**Finding a crystal with a given ionisation energy among films with (110) faces that contain selenium**

Which of 10 films with (110) faces that contain selenium has an ionisation energy of 6.8 eV, within 0.1 eV? I calculate the ionisation energy with HSE06 in VASP 6.6.1, one candidate at a time. I took the structures from an earlier relaxation with PBE. The band gap of each candidate is known from earlier calculations and is listed below.

```
candidate	crystal structure	film	band gap (eV)
Zn3TeSe2(110)	–	12 Å, Te at the surface	2.269
ZnSe2(110)	Pa-3	6.7 Å	1.645
PbSe(110)	rock salt	4.4 Å	2.208
Zn3Se2S(110)	–	12 Å, S at the surface	2.663
GeSe2(110)	I-42d	15.0 Å	2.340
Si7Se2S12(110)	–	14 Å, Se at the surface	3.100
InAgSe2(110)	I-42d	8.8 Å	1.874
ZnSe(110)	zinc blende	16.2 Å	2.609
CaSe(110)	rock salt	6.3 Å	1.978
HgSe(110)	zinc blende	4.4 Å	1.890
```

Earlier results for films with (110) faces that contain selenium show that those with a larger band gap mostly have a higher ionisation energy. I use this to choose the next candidate.

1. I start with ZnSe2(110), which gives 5.6 eV.
2. The result is below the target. Next is GeSe2(110), with a larger band gap of 2.340 eV, which gives 6.8 eV.

With this crystal the search is complete after two runs.